This search targets a volume per atom of 13.060 Å³ (within 0.010 Å³) for Ba2TiSnO6 (Fm-3m), varying the strain along [110] under uniaxial stress. All runs use PBEsol in VASP. Runs can be performed at -4.5, -3, -1.5 and 0 %, but not at any intermediate setting.

A first run at -4.5 % gives 12.965 Å³.

Because stretching a crystal usually gives it more volume, a value that is too low points toward -3 %. That run gives 13.059 Å³. This lies within the tolerance, which completes the search.